The search is for a crystal among 13 crystals that contain cadmium whose band gap is 6.3 eV, within 0.1 eV. Candidates are calculated one at a time with HSE06 in VASP 6.6.1.

Below, each candidate is listed with its mean atomic mass, which is already known.

| candidate | structure | mean atomic mass (u) |
|---|---|---|
| CdCu2SiTe4 | I-42m | 97 |
| CdS | wurtzite | 72 |
| AlCd2AgS4 | I-42m | 61 |
| InCdAgSiSe4 | I-4 | 85 |
| CdSnO3 | R-3 | 56 |
| Cd2HgC3N6 | C2/m | 45 |
| Cd5HgSe2S4 | P3m1 | 87 |
| GaCdAsSe | R3m | 84 |
| CaCdF4 | P4/mmm | 38 |
| AlGa2Cd3Sb3Te3 | Cm | 104 |
| InCdBiTe | R3m | 141 |
| AlCdSbTe | R3m | 97 |
| CdPbP2 | I-42d | 95 |

Earlier results for crystals that contain cadmium show that those with a higher mean atomic mass mostly have a smaller band gap. This relation guides the choice among the candidates. The search starts with CdSnO3, which gives 2.8 eV. To raise the value, a crystal with a lower mean atomic mass is needed. CaCdF4, with 38 u, gives 6.3 eV. The result agrees with 6.3 eV within the tolerance, which identifies this crystal as the one sought.